## Thickness of a film with (100) faces and the surface energy of VO2 (P4_2/mnm)

Calculations with PBEsol, performed in GPAW, are used to determine the thickness of a film with (100) faces at which VO2 (P4_2/mnm) attains a surface energy of 0.827 J/m², within 0.006 J/m². The setting can take only the values 4.5, 6.8, 9.1 and 11.3 Å, and no others are available for calculation.

At 11.3 Å, the first run yields 0.701 J/m². The value from the first run was too low, and that run already used an extreme setting. So the search can only go one way. 9.1 Å comes next and gives 0.705 J/m². Since the last step moved toward the target without reaching it, the setting is taken further, to 4.5 Å, giving 0.830 J/m². The target of 0.827 J/m² is reached at 4.5 Å, with a value of 0.830 J/m². This completes the search after three runs.